Screening crystals that contain indium by their effective electron mass

The goal is an effective electron mass of 0.297 mₑ, within 0.010 mₑ, found among 13 crystals that contain indium. The effective electron mass of each candidate is calculated in turn with SCAN in VASP 6.6.1. The geometries used here had been relaxed with PBE first. Here is the band gap of each candidate, from earlier calculations.

```
candidate             band gap (eV)
Sc2AlIn2N5 (I4mm)             0.593
InAlN2 (P4/mmm)               1.540
ScAl2GaIn2N6 (Cm)             1.771
Sc4GaIn2N7 (Imm2)             1.514
AlGa2In3AsP5 (P1)             1.036
ScAlGaInO6 (Cm)               3.056
Y3ScAl6In2N12 (P31m)          2.205
Al2In2CdHgO8 (Pm)             0.820
ScInO3 (R32)                  3.250
In4AsP3 (Cm)                  0.444
AlGaIn2O6 (P-6m2)             2.095
ScGa3In2N6 (Cm)               1.260
Al2GaInO6 (Cm)                2.463
```

Earlier results for crystals that contain indium show that those with a larger band gap mostly have a larger effective electron mass. We use this to choose the next candidate.

The search opens with Al2In2CdHgO8, whose effective electron mass is 0.218 mₑ.

Since the result is too low, we turn to InAlN2, which has a larger band gap (1.540 eV). It gives 0.175 mₑ.

The result for InAlN2 moved away from the target, against the rule of thumb. So the band gap is not all that counts. Since the result is too low, we turn to Y3ScAl6In2N12, which has a larger band gap (2.205 eV). It gives 0.272 mₑ.

The linear estimate is a band gap of about 2.376 eV. Al2GaInO6, whose band gap is 2.463 eV, comes nearest and gives 0.303 mₑ.

Found it after four runs. The search ends.